Here we search among 14 crystals that contain lanthanum for a crystal with a maximum zone-centre phonon frequency without LO shift of 145.13 cm⁻¹, give or take 20.00 cm⁻¹. Each candidate is calculated separately with PBE in GPAW 26.7.0.

We already know the mean atomic mass for all candidates, and it is listed below.

```
candidate           mean atomic mass (u)
LaPd3 (Cu3Au type)                   115
La2AsClF2 (P4mm)                      71
Li3LaBiP (P3m1)                       67
Cs2NaLaF6 (Fm-3m)                     54
La2Se2S (P-6m2)                       94
La2TiPbO6 (R-3)                       63
LaTiBiO6 (P312)                       55
LaLuO3 (P2_1/m)                       72
LaMg3 (Fm-3m)                         53
LaIn3 (Cu3Au type)                   121
Li2LaGa (Heusler)                     56
LaMgAlAu (F-43m)                      97
CsLaCl4 (R-3m)                        69
La2Be3P4 (P-6m2)                      48
```

For crystals that contain lanthanum, earlier results suggest that a higher mean atomic mass usually goes together with a lower maximum zone-centre phonon frequency without LO shift. This gives us a useful hint about which candidate to try next.

A first calculation for LaLuO3 gives 534.29 cm⁻¹. This is too high, so we next try a crystal with a higher mean atomic mass: LaPd3, whose mean atomic mass is 115 u. It gives 147.47 cm⁻¹. With this result we have found the crystal we were after, and no further calculations are needed. In total, the search for 145.13 cm⁻¹ took two runs.